Which of 8 crystals that contain tungsten has a formation energy of -0.23 eV/atom, within 0.02 eV/atom? Calculations in VASP 6.6.1 with PBEsol answer this, one candidate after another.

We already have the mean nearest-neighbour distance of each candidate from earlier calculations. The values are as follows.

| candidate | structure | mean nearest-neighbour distance (Å) |
|---|---|---|
| Li2W3O9 | P-3m1 | 1.9564 |
| AlW7 | P2/m | 2.7055 |
| TaAlW5Mo | R3m | 2.7026 |
| MnWB8 | P2/m | 1.8229 |
| NbW4MoC6 | P-6m2 | 2.1870 |
| AlWN2 | P-6m2 | 2.1146 |
| FeNi2W7 | Amm2 | 2.5842 |
| Co4CuIrWMo | Pm | 2.4951 |

Earlier results for crystals that contain tungsten help here. In them, mean nearest-neighbour distance and formation energy mostly increase together. The choice of candidate follows from this.

First, AlWN2 is calculated. Its formation energy is -0.55 eV/atom.

This result is too low. A crystal with a larger mean nearest-neighbour distance is tried next. That is Co4CuIrWMo, with a mean nearest-neighbour distance of 2.4951 Å. It gives -0.05 eV/atom.

This is above the target. A smaller mean nearest-neighbour distance should help. NbW4MoC6 has a mean nearest-neighbour distance of 2.1870 Å, and its result is -0.23 eV/atom.

The value for NbW4MoC6 is -0.23 eV/atom. This meets the target of -0.23 eV/atom.